# Screening crystals that contain tellurium for a target effective electron mass

One by one, 11 crystals that contain tellurium can be calculated with PW91 in GPAW 26.7.0. The question is which of them has an effective electron mass of 0.10 mₑ, within 0.02 mₑ. These calculations start from structures that had already been relaxed with PBEsol. The following table lists the band gap of the candidates, known from earlier calculations.

| candidate | structure | band gap (eV) |
|---|---|---|
| Mg4TeS3 | P3m1 | 1.189 |
| MgTeH2O5 | C2/c | 2.522 |
| LiYTe2 | R-3m | 0.823 |
| SiTe2O6 | P2_1/c | 3.436 |
| Li4TeO5 | P-1 | 2.902 |
| Zn3PbTe2Se2 | Cm | 0.809 |
| Al2CdTe2Se2 | C2 | 1.602 |
| CaPb3Te4 | Pm-3m | 0.861 |
| ZnCd2Te3 | Imm2 | 0.828 |
| MgCd7Te2Se2S4 | Pm | 0.394 |
| Ca3PbTe4 | Pm-3m | 1.278 |

Among crystals that contain tellurium, a larger band gap has mostly gone with a larger effective electron mass in earlier results, and the search uses this to pick candidates.

1. The first candidate is SiTe2O6, with an effective electron mass of 0.91 mₑ.
2. The result is too high. Aiming lower, we pick a candidate with a smaller band gap, namely MgCd7Te2Se2S4 with 0.394 eV, and obtain 0.10 mₑ.

This is the crystal the search was looking for, found after two runs.